Which of 13 films that contain oxygen has an electron affinity of 4.628 eV, to within 0.100 eV? We calculate the electron affinity one candidate at a time with PBE0@PBE in GPAW. All calculations start from structures relaxed with r2SCAN. Earlier calculations give the band gap for every candidate, as listed here.

```
candidate      crystal structure    film  band gap (eV)
LaTaO4(010)                 P2/c  17.0 Å           6.71
Al2Si2O7(001)               C2/c   4.4 Å           6.27
Ba2YTaO6(110)              Fm-3m   8.9 Å           4.45
SnSiO4(100)              P-42_1m   6.8 Å           4.71
Ge2N2O(110)               Cmc2_1  14.8 Å           4.33
NaIO4(001)                I4_1/a  11.7 Å           5.07
Y2O3(010)                   Pccn   6.1 Å           5.06
AgReO4(001)               I4_1/a   5.8 Å           4.50
GeO2(0001)                P3_221   7.6 Å           5.41
Li5AlO4(010)                Pmmn   9.6 Å           5.35
YNbO4(001)                  P2/c   5.3 Å           6.79
In2O3(010)                  Pbcn   8.3 Å           2.36
Ta2O5(010)                  Cmmm   6.5 Å           4.45
```

In earlier results for films that contain oxygen, a larger band gap usually came with a smaller electron affinity. The search makes use of this.

First we calculate YNbO4(001) and obtain 2.040 eV. This is too low, so we go to a crystal with a smaller band gap: SnSiO4(100), whose band gap is 4.71 eV. It gives 4.689 eV. This crystal meets the target of 4.628 eV, so the search stops after two runs.